### Target maximum zone-centre phonon frequency without LO shift of H5C5N3O (P-1): determination of the pressure

At which pressure does the maximum zone-centre phonon frequency without LO shift of H5C5N3O (P-1) reach 3627.8 cm⁻¹, within 1.0 cm⁻¹? Calculations with HSE06+D3(BJ) in the unnamed plane-wave code answer this. Runs can be performed at 0, 2, 4, 6 and 8 GPa and at no other setting.

The search begins at 0 GPa, giving 3637.8 cm⁻¹. The first run used an extreme setting and gave a value that is too high, which leaves settings on one side only. The next is 4 GPa, giving 3622.1 cm⁻¹. The last two runs, joined by a straight line, reach the target at about 2.5 GPa. The run at 2 GPa, the nearest setting, yields 3628.1 cm⁻¹. The target 3627.8 cm⁻¹ is met within the tolerance, which ends the search after three runs.